## On the biaxial strain in the (001) plane required for a given volume per atom of Zn2SnO4 (Pbam)

The question considered here is which biaxial strain in the (001) plane gives Zn2SnO4 (Pbam) a volume per atom of 11.494 Å³, to within 0.010 Å³. It is answered with PET-OMAD-S calculations carried out in UPET 0.3.1. The set of settings at which calculations were possible is limited to -0.5, 0, +0.5 and +1 %.

The starting point is +0.5 %, for which the calculation returns 11.633 Å³.

The value obtained so far is too high. Since stretching a crystal usually gives it more volume, the next run uses 0 %, which gives 11.564 Å³.

A straight line through the preceding two runs meets the target at approximately -0.51 %. Since -0.5 % is the nearest setting available, the calculation is made there, giving 11.496 Å³.

The result is therefore within the tolerance, and the search concludes.